Searching crystals of four elements for a given longitudinal speed of sound

Question: which of 16 crystals of four elements has a longitudinal speed of sound of 3.178 km/s, within 0.100 km/s? The longitudinal speed of sound is calculated with PET-OMat-S in UPET, one candidate at a time. For each candidate the mean atomic mass is available in advance:

```
candidate     structure  mean atomic mass (u)
Ca2ZrPtO6          C2/m                 46.25
In4CdP4S            R3m                 72.76
ZrTiIrMo          F-43m                106.82
La4AlFe3O12       Im-3m                 47.11
VMoSi3Ge           Amm2                 50.63
Al4NiPt2Ru         Pmmm                 82.23
AlAgSeS              Cc                 61.47
Zr2Ti2Si5Ge3         C2                 53.04
PdPtTe2S2          P2/m                103.47
GeSn4Te4S           R3m                108.99
ZrHfCN               Pm                 73.93
La3Fe4Ru4B6        Fmm2                 65.25
Al3SbAsP             Cm                 51.43
Al3GaSb3P           R3m                 68.37
GaCu2BiSe4          I-4                 90.21
Co2Pt2Si3Ge          Pm                 83.11
```

For crystals of four elements, a higher mean atomic mass mostly goes with a lower longitudinal speed of sound. We use this to pick the next candidate.

1. Start with Al3SbAsP. Result: 5.719 km/s.
2. The last result is too high. So a crystal with a higher mean atomic mass is next: GaCu2BiSe4, with 90.21 u. It gives 3.353 km/s.
3. The result is above the target. So the next pick is PdPtTe2S2, with a higher mean atomic mass of 103.47 u. It gives 3.196 km/s.

The result is within the tolerance. The search ends with this crystal.